Finding a crystal with a target electron affinity among films with (110) faces that contain selenium

Candidate by candidate, PBE calculations in GPAW test 13 films with (110) faces that contain selenium for an electron affinity within 0.050 eV of 4.031 eV.

The following table collects the mean nearest-neighbour distance of each candidate, as known from earlier calculations.

```
candidate,crystal structure,film,mean nearest-neighbour distance (Å)
MgSe(110),rock salt,9.7 Å,2.657
Cd2TeSe(110),–,"9 Å, Te at the surface",2.667
GaCuSe2(110),I-42d,10.0 Å,2.405
Pb2SeS(110),P4/mmm,9.2 Å,2.943
Hg3TeSe2(110),–,"7 Å, Se at the surface",2.727
YPbPSe(110),P4/mmm,8.9 Å,2.850
PbSe(110),rock salt,4.4 Å,2.851
InAgSe2(110),I-42d,6.6 Å,2.582
GeSe2(110),I-42d,8.6 Å,2.318
GePbSe2(110),P4/mmm,6.0 Å,2.665
BeSe(110),zinc blende,9.2 Å,2.202
CaSe(110),rock salt,6.3 Å,2.929
Zn3Se2S(110),–,"12 Å, S at the surface",2.390
```

Earlier data on films with (110) faces that contain selenium suggest that the mean nearest-neighbour distance and the electron affinity move apart: a larger mean nearest-neighbour distance mostly comes with a smaller electron affinity. The choice of candidates follows this.

The search starts with YPbPSe(110). Its electron affinity is 3.289 eV.

Since the value lies below the target, we choose InAgSe2(110) for its smaller mean nearest-neighbour distance, 2.582 Å. Its result is 4.333 eV.

On a straight line, the target sits at a mean nearest-neighbour distance around 2.660 Å. We pick MgSe(110), whose mean nearest-neighbour distance of 2.657 Å comes closest, and obtain 4.049 eV.

This is the crystal the search is after, found after three runs.